We determine the pressure at which C (diamond) has a mean nearest-neighbour distance of 1.5273 Å. The tolerance is 0.0010 Å. Calculations use PBEsol as implemented in Quantum ESPRESSO. Calculations are available only at 0, 5, 10, 15 and 20 GPa.

Our first run uses 0 GPa and returns 1.5388 Å.

The result to date is too high. The next step follows from the fact that pressure usually brings the atoms closer together. Setting 10 GPa gives 1.5279 Å.

This is within the tolerance, so no further run is needed.